Search over biaxial strain in the (001) plane for a target band gap in Ga2O3 (C2/m)

At which biaxial strain in the (001) plane does the band gap of Ga2O3 (C2/m) come to 1.9 eV, within 0.1 eV? This is determined by calculations with PBE in VASP. Structures used here come from an earlier relaxation with PBEsol. Runs can only be made at the following settings: -2.4, -1.2, 0, +1.2 and +2.4 %.

Starting at 0 %, the result is 2.3 eV.

This is too high, and the direction is not yet known. A second run at +1.2 % gives 2.1 eV.

A straight line through the two latest points meets the target near +2.4 %, so +2.4 % is chosen. Result: 1.9 eV.

That meets the target of 1.9 eV within the set tolerance, so no further runs are needed.